Searching among crystals that contain beryllium for a prescribed band gap

Among 10 crystals that contain beryllium, we look for one whose band gap comes to 3.8 eV within 0.3 eV, calculating the band gap with SCAN in VASP 6.6.1 for one candidate after another. Previous calculations have already established the volume per atom of the candidates, and these values are listed here.

| candidate | volume per atom (Å³) |
|---|---|
| MgBe2P2 (P-3m1) | 14.2 |
| BeSe (zinc blende) | 17.1 |
| BeNi (CsCl type) | 8.5 |
| BeS (zinc blende) | 14.3 |
| K2Be2SbAs (P-6m2) | 25.1 |
| BeO (wurtzite) | 6.8 |
| BeO (zinc blende) | 6.8 |
| Na2Be2SbAs (P-6m2) | 20.8 |
| BeTe (zinc blende) | 22.4 |
| BeSO4 (I-4) | 11.5 |

Earlier results for crystals that contain beryllium show that those with a larger volume per atom mostly have a smaller band gap. This guides the choice among the candidates.

1. The search starts with BeTe, and the result is 2.2 eV.
2. This is too low, so a crystal with a smaller volume per atom comes next: Na2Be2SbAs, whose volume per atom is 20.8 Å³. It gives 1.0 eV.
3. With Na2Be2SbAs the result moves away from the target rather than towards it. The volume per atom is thus not all that matters, though it still guides the further search. To raise the result, a crystal with a smaller volume per atom is chosen, namely BeS at 14.3 Å³, and it yields 3.6 eV.

With this value inside the tolerance, the crystal in question has been found.